Identification of a crystal with a specified ionisation energy among films that contain aluminium

From a set of 11 films that contain aluminium, a crystal with an ionisation energy of 5.829 eV, allowing a deviation of 0.030 eV, is to be found. Each candidate is calculated individually in GPAW 26.7.0 at the HSE06@PBE level. Prior to these calculations, all structures were relaxed with PBE. The band gap of each candidate, known from earlier calculations, is listed below.

```
candidate         crystal structure                    film  band gap (eV)
AlGaIn2As4(010)                  Cm                  10.5 Å          1.407
AlGaInN3(11-20)                P3m1                   9.9 Å          1.969
AlGa2As2P(010)                 Imm2                  18.0 Å          1.572
Al2InAs2P(100)                 Imm2                   8.2 Å          1.917
Al2Ga3As5(100)                 Imm2                   4.1 Å          2.380
Ga3AlN4(010)                     Cm                   6.4 Å          3.191
AlGaInP3(010)                    Cm                   4.0 Å          2.828
Al2Ga3As3P2(100)               Imm2                   6.0 Å          1.008
AlInAsP(11-20)                  R3m                   8.2 Å          1.982
Al5GaAs4P2(010)                  Cm                  18.0 Å          1.651
AlGaBiSb(11-20)                   –  9 Å, Bi at the surface          1.025
```

The choice of candidates is guided by earlier results for films that contain aluminium, in which a larger band gap mostly goes with a higher ionisation energy.

The search starts with Al2Ga3As3P2(100), which gives 5.724 eV. This result is below the target, so a crystal with a larger band gap is taken next: AlGaBiSb(11-20), whose band gap is 1.025 eV. It gives 4.647 eV. Contrary to expectation, AlGaBiSb(11-20) gives a value further from the target. This indicates that the band gap is not all that counts, and further candidates are considered. A larger band gap is sought in the next candidate because the last result lies below the target. This leads to Al2Ga3As5(100), with 2.380 eV, which gives 5.817 eV. The target is thereby met within the tolerance, and this crystal is taken as the one looked for.